## Identifying a crystal with a specified shear modulus among crystals of space group I-4m2 that contain phosphorus

A search was undertaken among 12 crystals of space group I-4m2 that contain phosphorus for a shear modulus of 16.19 GPa, within 2.00 GPa. Candidates are treated individually, with PET-OMat-S in UPET 0.3.1. The candidates and their mean nearest-neighbour distances, as known from earlier calculations, are summarised below.

```
candidate   mean nearest-neighbour distance (Å)
AlGa2AsP2                                 2.407
CeFeIrP2                                  2.473
Al2InAs2P                                 2.480
CaGaCuP2                                  2.591
Ga3In2As4P                                2.527
In2BP3                                    2.325
Ga2InP3                                   2.426
CaMnFeP2                                  2.384
Ga2InBi2P                                 2.665
AlGa2In2P5                                2.432
Al3As2P                                   2.439
AlGa2As2P                                 2.441
```

Within crystals of space group I-4m2 that contain phosphorus, earlier results suggest that the shear modulus is mostly lower where the mean nearest-neighbour distance is larger. The candidates are chosen with this in mind.

The search started from In2BP3, for which the calculated shear modulus is 38.09 GPa. The result lies above the target. Accordingly, AlGa2As2P was selected, whose mean nearest-neighbour distance of 2.441 Å is larger. Its calculation yielded 41.19 GPa. The outcome for AlGa2As2P departs from the rule of thumb, as it moved away from the target. This shows that mean nearest-neighbour distance alone does not decide the matter. The search goes on. As the value is too high, the search moved to a larger mean nearest-neighbour distance, taking CaGaCuP2 (2.591 Å). The outcome was 16.66 GPa. This crystal meets the requirement, and the search is accordingly closed.